I want to find the biaxial strain in the (010) plane at which AlInSbP (Pmm2) has a density of 4.40 g/cm³, within 0.01 g/cm³. For this I use r2SCAN in GPAW 26.7.0. For this question I work with the settings -1.5, -0.75, 0, +0.75 and +1.5 % only, because those are the ones at which a run can be done.

Starting at 0 %, I find 4.50 g/cm³. The current result is too high. I use the fact that stretching a crystal usually lowers its density, so +0.75 % is the natural next step. It gives 4.46 g/cm³. A straight line through the last two runs reaches the target at about +1.87 %. The nearest setting available is +1.5 %, which gives 4.41 g/cm³. That meets the target 4.40 g/cm³ within the tolerance, and I stop.